For BN (wurtzite), which share of N replaced by P brings the lattice parameter c to 4.4980 Å, within 0.0500 Å? We calculate it with PBEsol, using VASP 6.6.1. Only 0, 25, 50, 75 and 100 % are possible settings for a run here.

The first run, at 0 %, gives 4.2053 Å. The first run used a setting at the end of the range. Its result was too low. Only settings on one side remain. The next run uses 25 %. It gives 4.5292 Å. 4.5292 Å at 25 % is close enough to 4.4980 Å, reached after two runs.